Task: find the share of Ag replaced by Pd at which Ag5Hg4 (I4/mmm) has a density of 14.013 g/cm³ (tolerance 0.060 g/cm³). Calculations are run with PBEsol in VASP. Runs are possible only at the following settings: 0, 20, 60, 80 and 100 %.

At 20 %, 13.493 g/cm³ is obtained. Below target. To learn the direction, 0 % is tried next: 13.261 g/cm³. By a straight line through the two latest results, the target lies at about 65 %. The run at 60 %, nearest to it, gives 14.054 g/cm³. This meets the target of 14.013 g/cm³ within the tolerance. No further runs were made.